The aim is to find the share of S replaced by Se at which the lattice parameter a of InS (R-3m) reaches 4.03 Å, within 0.01 Å. This is determined by calculations with r2SCAN+D3(BJ) in VASP 6.6.1. Calculations can be carried out only at the following settings: 0, 12.5, 62.5, 87.5 and 100 %.

At 62.5 %, the first run yields 3.97 Å.

The value lies below the target. To establish the direction, a second run is made at 100 %, with the result 4.03 Å. This result lies within the tolerance, and the search ended.